The goal is to find the share of In replaced by Al that brings the lattice parameter c of In2O3 (R-3c) to 14.832 Å, with a tolerance of 0.090 Å. Each run is a MACE-MPA-0 calculation in MACE. You can only run the calculation at the following settings: 0, 25, 50, 75 and 100 %.

The calculation at 25 % comes out at 14.274 Å. The value lies below the target, and one run alone does not show the direction. So we also calculate at 0 % and get 14.834 Å. We are within the tolerance now, so the search stops here after two runs.